# Finding the pressure that gives RuMoN2 (R-3m) the wanted Fermi velocity

Which pressure gives RuMoN2 (R-3m) a Fermi velocity of 4.862 ×10⁵ m/s, within 0.006 ×10⁵ m/s? Calculations with LDA in SIESTA settle this. We can run the calculations only at 0, 2, 4, 6 and 8 GPa.

At 6 GPa, the first calculation yields 4.832 ×10⁵ m/s. The value is too low. With only one run we cannot tell the direction, so a second run at 4 GPa follows and gives 4.802 ×10⁵ m/s. Fitting a straight line to the last two runs puts the target near 8.0 GPa. We take 8 GPa, the closest setting, which yields 4.862 ×10⁵ m/s. This meets the target of 4.862 ×10⁵ m/s within the tolerance, which ends the search after three runs.

For reference, the next table shows each run from this page in the order in which it was made.

| pressure (GPa) | mean Fermi velocity (×10⁵ m/s) |
|---|---|
| 6 | 4.832 |
| 4 | 4.802 |
| 8 | 4.862 |